**A screen of crystals of two elements for a given bulk modulus**

The aim is to find, among 14 crystals of two elements, one with a bulk modulus of 58 GPa (tolerance 5 GPa). Candidates are calculated one by one using PET-MAD-S 1.6 in UPET. Previous calculations supply the volume per atom of each candidate, shown in the table that follows.

```
candidate     structure  volume per atom (Å³)
PtGe4            P4/nbm                  17.9
AlRu          CsCl type                  13.2
GeSe          rock salt                  22.4
Si9C                R3m                  18.1
AgPd             P4/mmm                  16.1
ZrAg               R-3m                  20.4
HgTe           wurtzite                  35.6
TlI           CsCl type                  38.6
Al2Pd      antifluorite                  17.3
LaPt2       cubic Laves                  20.0
SiPb3              P3m1                  35.7
Ga2Au      antifluorite                  18.8
LaO           rock salt                  17.1
Nb2Mo3           I4/mmm                  16.6
```

Earlier work on crystals of two elements suggests that their volumes per atom and bulk moduli mostly move in opposite directions, a larger volume per atom going with a lower bulk modulus. That guided the selection here. The search begins with LaPt2, whose bulk modulus comes out at 128 GPa. To bring the value down, a candidate with a larger volume per atom is needed. HgTe, whose volume per atom is 35.6 Å³, gives 39 GPa. Too low. Moving to a smaller volume per atom, the search takes GeSe, at 22.4 Å³, which returns 58 GPa. This crystal is therefore the one sought, and the search ends here.